We now ask which of 8 films that contain barium has an ionisation energy of 4.139 eV, within 0.100 eV, calculating the ionisation energy for one candidate at a time with HSE06@PBE in GPAW. The crystal structures used here had been relaxed beforehand with PBE.

Before starting, we list the band gap of each candidate, which is known from earlier calculations.

```
candidate,crystal structure,film,band gap (eV)
BaS(001),rock salt,16.1 Å,3.016
BaCaF4(11-20),R-3m,8.4 Å,7.498
BaO(110),rock salt,11.9 Å,2.837
Ba2LaTaO6(010),C2/m,9.2 Å,3.631
BaAg2SnS4(001),I222,12.5 Å,1.870
BaCaCl4(110),–,"10 Å, Ca at the surface",5.650
BaSrO2(11-20),R-3m,7.6 Å,3.026
BaI2(001),Pnma,21.7 Å,4.440
```

Within films that contain barium, earlier results show that a higher ionisation energy is mostly found together with a larger band gap, and we let this guide the choice.

Beginning with BaCaF4(11-20), we find an ionisation energy of 8.275 eV. This is too high, so a crystal with a smaller band gap is chosen next: BaO(110), with a band gap of 2.837 eV. It gives 3.828 eV. By a linear estimate from the last two results, the target should lie at a band gap of about 3.163 eV. The candidate left that comes nearest is BaSrO2(11-20), with 3.026 eV, and its result is 4.098 eV. With this result inside the tolerance, we have found the crystal we were looking for.